I wanted to find the share of B replaced by Ga at which BP (zinc blende) has a mean nearest-neighbour distance of 2.0334 Å (tolerance 0.0200 Å), so I ran SevenNet 0.13.0 with SevenNet-0 at several settings. I can't choose the setting freely. The runs can be done at 0, 25, 50, 75 and 100 % and at no other values.

My first run, at 0 %, gave 1.9624 Å. The value from my first run was too low, and that run had used the last setting available in that direction. That left one side only, so I tried 25 % and got 2.0370 Å. So 25 % is the answer, with 2.0370 Å. I needed two runs to get there. From an interpolation between the runs, I'd put the point of exactly 2.0334 Å at roughly 23.8 %.